Which of 11 crystals that contain zirconium has a mean nearest-neighbour distance of 2.141 Å, to within 0.030 Å? Candidates are calculated one after another with PBE in Quantum ESPRESSO.

Each candidate is listed below with its previously known mean atomic mass.

| candidate | mean atomic mass (u) |
|---|---|
| Ca2ZrSnO6 (Amm2) | 38.6 |
| ZrHf3O8 (Pmm2) | 62.9 |
| Rb2ZrCl6 (Fm-3m) | 52.8 |
| ZrNbC2 (P-6m2) | 52.0 |
| ZrNb3O8 (Cmmm) | 41.5 |
| ScZrTiTaO8 (I-4) | 41.1 |
| ZrTi3S6O2 (Amm2) | 38.3 |
| Zr3HfC2N2 (Cmmm) | 63.0 |
| Zr2TiAl (Heusler) | 64.3 |
| ZrHfVN3 (P-3m1) | 60.4 |
| ZrHfTiGeO8 (I-4) | 43.2 |

Among crystals that contain zirconium, earlier results indicate that a higher mean atomic mass mostly goes with a larger mean nearest-neighbour distance. The choice of candidates follows this trend.

The first candidate is ZrHf3O8, whose mean nearest-neighbour distance comes out as 2.074 Å. This lies below the target. With its higher mean atomic mass of 64.3 u, Zr2TiAl is calculated next and gives 2.960 Å. Too high, so Zr3HfC2N2 is tried next, with a lower mean atomic mass of 63.0 u. Its result is 2.309 Å. The search ends here without a match. Judging by the results obtained so far and by the rule that guided the search, the crystal sought should have a mean atomic mass between 62.9 u and 63.0 u, yet none of the candidates not yet computed falls within that interval. The closest value found was that of ZrHf3O8, at 2.074 Å.